# Finding a chosen net spin moment per atom among films that contain iron

Goal: among 9 films that contain iron, find one with a net spin moment per atom of 0.96 μB (tolerance 0.06 μB). Each candidate is calculated separately in VASP at the LDA level. Relaxation of the structures was done separately, with PBEsol, before the runs listed here.

The table below gives the density of states near the Fermi level of the candidates as found in earlier calculations.

| candidate | crystal structure | film | DOS within 0.2 eV of the Fermi level (states/eV per atom) |
|---|---|---|---|
| FePd(10-10) | NiAs type | 9.3 Å | 0.9 |
| FeNi(110) | P4/mmm | 10.5 Å | 1.0 |
| FeSn(10-11) | – | 8 Å, Sn at the surface | 1.1 |
| Al3Fe4(001) | – | 10 Å, Al at the surface | 0.8 |
| FeNi2Pt(110) | Pmmm | 4.2 Å | 1.2 |
| Fe2Pd7(311) | – | 10 Å, Fe at the surface | 1.2 |
| FeB4(010) | Pnnm | 13.2 Å | 0.2 |
| FeNi3Si4(001) | – | 9 Å, Fe at the surface | 0.5 |
| Fe4Co(001) | I4/mmm | 7.0 Å | 1.3 |

Choice of candidate uses a trend from earlier results: among films that contain iron, those with a higher density of states near the Fermi level mostly have a larger net spin moment per atom.

Starting with FeNi2Pt(110), the net spin moment per atom comes out at 1.14 μB.

Since the value is too high, a crystal with a lower density of states near the Fermi level is chosen next. This is FeSn(10-11), with 1.1 states/eV per atom, and it gives 0.96 μB.

Match found. The search ends with this crystal.